Which strain along [010] under uniaxial stress gives VPt (Pmma) a transverse strain of 0.274 %? A deviation of up to 0.040 % is accepted. The transverse strain is calculated with HSE06 in the unnamed plane-wave code. The available settings are -1.6, -0.8, +0.8 and +1.6 %. No others can be computed.

At +1.6 %, the result is -0.362 %.
The result is too low, and a crystal that is stretched in one direction usually shrinks across it. So +0.8 % is the next setting. It yields -0.182 %.
The linear estimate from the last two runs is about -1.23 %. We take -1.6 %, the nearest available, and obtain 0.380 %.
A linear estimate from the last two points gives about -1.15 %. We run the closest available setting, -0.8 %, and get 0.192 %.
No setting meets the target of 0.274 %. The neighbouring settings -1.6 % and -0.8 % bracket it, but neither result is within the tolerance. The closer one is -0.8 %, with 0.192 %. A straight line between the two results reaches 0.274 % at about -1.15 %.

Below is every run so far, listed in order of execution.

```json
[
  {"strain (%)": 1.6, "transverse strain (%)": -0.362},
  {"strain (%)": 0.8, "transverse strain (%)": -0.182},
  {"strain (%)": -1.6, "transverse strain (%)": 0.380},
  {"strain (%)": -0.8, "transverse strain (%)": 0.192}
]
```